Aim of these runs: find the biaxial strain in the (001) plane at which the band gap of Na6ICl5 (Cmmm) comes to 4.677 eV within 0.004 eV. Method: PBE, program: SIESTA 5.4.2. Before these calculations I had relaxed all crystal structures with PBEsol. Runs are possible at 0, +0.5, +1 and +1.5 % only, so I have to work with those points.

First run at 0 %: 4.730 eV. With the first run at an end of the range and its value too high, only settings on one side remain. I tried +0.5 % and got 4.703 eV. From a straight line through the last two runs the target should lie at about +0.98 %. At +1 %, the closest I can use, I get 4.675 eV. That is within the tolerance, so I stop here after three runs.